Which of these 8 crystals that contain germanium has an elastic constant C44 of 84 GPa? We accept anything within 1 GPa and check candidates one by one with PW91 calculations in SIESTA 5.4.2.

We start from what earlier calculations tell us about the formation energy of each candidate:

| candidate | formation energy (eV/atom) |
|---|---|
| Ge2SnC (P-6m2) | 0.52 |
| ZnGeN2 (R3m) | -0.21 |
| MgGeN2 (P3m1) | -0.50 |
| GeSn (zinc blende) | 0.02 |
| Si3Ge5 (P-43m) | 0.02 |
| SiGe (zinc blende) | 0.03 |
| Ge2PbC (P-6m2) | 0.68 |
| Ti2Pt2SiGe (P-4m2) | -0.90 |

Earlier results give a useful rule for crystals that contain germanium: where the formation energy is higher, the elastic constant C44 is mostly lower. We let this guide the choice.

We begin with Ge2SnC. The calculation gives 43 GPa. As the result falls short of the target, MgGeN2, with a lower formation energy of -0.50 eV/atom, is calculated next and gives 51 GPa. With the value below the target, Ti2Pt2SiGe is tried next for its lower formation energy of -0.90 eV/atom. The result is 84 GPa. That matches the target of 84 GPa, and we can stop after three runs.